Tuning the volume per atom of SiO2 (Fd-3m) by pressure

This search looks for the pressure that brings the volume per atom of SiO2 (Fd-3m) to 17.15 Å³. A deviation of up to 0.03 Å³ is accepted. All runs use PBE in VASP. Runs were possible only at the settings 0, 1.5, 3 and 4.5 GPa.

Run one is at 0 GPa, with a result of 17.31 Å³. The result so far is too high. It is known that pressure lowers the volume per atom. The next run therefore uses 3 GPa. It gives 16.97 Å³. Fitting a straight line to the last two runs points to about 1.4 GPa. We take 1.5 GPa as the nearest option. The result is 17.13 Å³. The tolerance is met, and the search stops after three runs.